**Search over share of C replaced by Ge for the Debye temperature of C (diamond)**

Search over share of C replaced by Ge for C (diamond). Target Debye temperature: 1051 K ± 90 K. Method PET-OMAD-S, program UPET. The grid of settings is fixed at 0, 25, 50, 87.5 and 100 %, so every run has to use one of these.

Starting at 0 %: 2108 K. Run one sat at the edge of the available settings and came out too high. With one side left to search, 50 % is next. Result: 704 K.

Next setting 25 %, between 0 % and 50 %. Result: 1037 K. This result is close enough to 1051 K, and the search ends. Interpolated setting for exactly 1051 K: about 24.7 %.